Calculations with rigid-ion Morse in LAMMPS 22 Jul 2025 were made to find at which biaxial strain in the (001) plane the volume per atom of TiSiO4 (F-43m) would come to 20.18 Å³, with a tolerance of 0.02 Å³. Calculations could be performed at -1.5, -0.75, 0, +0.75 and +1.5 %, and at these settings alone.

Starting at -0.75 %, the calculation gave 19.93 Å³. So far the result had been too low. It is known that stretching a crystal usually gives it more volume. The search therefore moved to 0 %, and this gave 20.02 Å³. A straight line through the last two runs reached the target at about +1.33 %. The nearest available setting was +1.5 %, which gave 20.17 Å³. The result was therefore close enough to the target of 20.18 Å³, and no further runs were made.